Among 11 crystals of space group P3m1 that contain silicon, the one with a density of 5.84 g/cm³, within 0.10 g/cm³, is sought. The density is calculated for one candidate at a time, with PBE in GPAW.

For each candidate, the mean atomic mass is known in advance. The values are as follows.

```
candidate  mean atomic mass (u)
SiGe15                    69.85
CdSiN2                    42.13
TaSiC2                    58.26
ZrSi5C6                   25.31
Si3Ge5                    55.93
SiGe7                     67.06
Si2Ge3Sn7                 92.09
HfTa2SiC2                 98.75
NbVSi                     57.31
SiGePb2C4                 70.39
Si2GeSnC2                 45.26
```

The choice is guided by earlier results for crystals of space group P3m1 that contain silicon. In these, a higher mean atomic mass mostly went with a higher density.

The first candidate is SiGePb2C4. Its density comes out as 7.87 g/cm³.

This is too high. So a crystal with a lower mean atomic mass is taken next: Si3Ge5, with 55.93 u. It gives 4.13 g/cm³.

By a linear estimate, a mean atomic mass of about 62.54 u is needed. The closest remaining candidate is TaSiC2 (58.26 u). The result is 7.78 g/cm³.

Too high a value is found. Next comes NbVSi, whose mean atomic mass is lower, at 57.31 u. The result is 5.91 g/cm³.

The target of 5.84 g/cm³ is met by this crystal. The search stops here.